We search for the biaxial strain in the (100) plane that brings the strain normal to the plane of TaP (I4_1md) to -1.727 % within 0.200 %, using vdW-DF-cx in SIESTA. We can run calculations only at -3, -1.5, +1.5 and +3 %.

The search begins at +1.5 %, which gives -1.314 %. The current result is too high, and a crystal that is stretched in a plane usually gets thinner across it. The search therefore tries +3 % next and obtains -2.416 %. This search ends without a qualifying setting. The neighbouring settings +1.5 % and +3 % bracket the target of -1.727 %, and neither falls within the tolerance. The closest result belongs to +1.5 %, at -1.314 %. Linear interpolation between the two results gives about +2.1 % for the target.